In this section, 9 crystals of space group R-3m were searched for one with a density of 10.37 g/cm³ to within 0.40 g/cm³. The runs were made one after another with LDA in VASP 6.6.1. The values of the mean atomic mass, known in advance for each candidate, are collected below.

| candidate | mean atomic mass (u) |
|---|---|
| Ge | 72.6 |
| Li5Zn3 | 28.9 |
| NaLaS2 | 56.5 |
| Hf3N2 | 112.7 |
| TaCd | 146.7 |
| Pt5Ir3 | 194.0 |
| NaReS2 | 68.3 |
| Sn | 118.7 |
| Al5Os3 | 88.2 |

Among crystals of space group R-3m, a higher mean atomic mass had mostly gone with a higher density in earlier results. The choice of candidates followed this trend.

For Li5Zn3, the first candidate, the density was 3.46 g/cm³. Since the result was too low, the search moved to Al5Os3, a crystal with a higher mean atomic mass of 88.2 u. Its value was 10.51 g/cm³. This met the target: Al5Os3 gave 10.51 g/cm³, and no further candidates were needed.